The task: find the strain along [11-20] under uniaxial stress at which Zr3O (R-3c) has a volume per atom of 18.14 Å³, to within 0.01 Å³. Each run is an r2SCAN calculation in the unnamed plane-wave code. Keep in mind that runs can be done at 0, +0.75, +1.5 and +2.25 % and nowhere in between.

We start at 0 % and get 17.99 Å³. So far the result is too low. We know that stretching a crystal usually gives it more volume, so we move to +0.75 % and get 18.04 Å³. Draw a straight line through the last two results: it hits the target near +2.25 %. The nearest setting we can use is +2.25 %, and it gives 18.14 Å³. That is close enough to the target of 18.14 Å³, and we are done after three runs.